The pressure that gives CoSbS3 (P4mm) a chosen mean nearest-neighbour distance

This entry finds the pressure at which the mean nearest-neighbour distance of CoSbS3 (P4mm) reaches 2.2596 Å, within 0.0020 Å. Calculations with PBEsol in SIESTA supply each value. Runs are possible at 0, 2.5, 5 and 7.5 GPa only.

The first run, at 0 GPa, gives 2.2780 Å. So far the result is too high, and pressure usually brings the atoms closer together. The next run therefore uses 2.5 GPa and yields 2.2662 Å. By a linear estimate from the last two runs, the target lies at about 3.9 GPa. At the nearest setting, 5 GPa, the result is 2.2556 Å. Between the neighbouring settings 2.5 GPa and 5 GPa the result passes 2.2596 Å, yet neither setting reaches the tolerance. The search reports 5 GPa as the closest, with 2.2556 Å, and estimates from a straight line that the target lies at about 4.1 GPa.